## Adjustment of strain along [1-100] under uniaxial stress toward a set uniaxial stress for TaPt2MoSe8 (P-6m2)

The target was a uniaxial stress of -1.7 GPa for TaPt2MoSe8 (P-6m2), within 0.2 GPa, reached by varying the strain along [1-100] under uniaxial stress. The calculations used rev-vdW-DF2 in VASP 6.6.1. Runs were possible only at -1.6, -0.8, +0.8 and +1.6 %.

The first run, at +0.8 %, gave 0.8 GPa. It is known that more stretching needs more tensile stress. Because the current value was too high, -0.8 % was chosen next. It gave -0.9 GPa.

From a straight line through the last two points, the target lay at about -1.55 %. A run at the nearest available setting, -1.6 %, returned -1.7 GPa. As this lay within the tolerance, the search stopped here, having used three runs.